**Finding a suitable minimum direct gap among crystals of space group Pa-3**

The task is to find, among 13 crystals of space group Pa-3, a crystal whose minimum direct gap is 1.1 eV, to within 0.2 eV. Each candidate is calculated in turn with LAK in VASP. Earlier calculations already give the mean nearest-neighbour distance of each candidate, as listed in the table below.

```
candidate  mean nearest-neighbour distance (Å)
AlAs                                     2.417
SiO2                                     1.821
OsTe2                                    2.700
PtAs2                                    2.472
MgS2                                     2.254
AlHO2                                    1.375
MgH2                                     1.957
PtN2                                     1.648
LuHO2                                    1.481
InHO2                                    1.461
MgSe2                                    2.506
OsSe2                                    2.512
ScHO2                                    1.448
```

In earlier results for crystals of space group Pa-3, the mean nearest-neighbour distance and the minimum direct gap have mostly moved in opposite directions, so that a larger mean nearest-neighbour distance usually means a smaller minimum direct gap. We follow this pattern when choosing the next candidate.

For the first candidate, MgH2, the minimum direct gap is 4.2 eV.

This is too high, so a crystal with a larger mean nearest-neighbour distance comes next: OsTe2, with 2.700 Å. It gives 0.4 eV.

A linear estimate from the two most recent results suggests a mean nearest-neighbour distance of roughly 2.563 Å. The closest candidate left is OsSe2, at 2.512 Å, which yields 0.6 eV.

Below the target: a smaller mean nearest-neighbour distance is needed, and PtAs2, at 2.472 Å, gives 1.0 eV.

With this result the search ends: this crystal is the one that was looked for.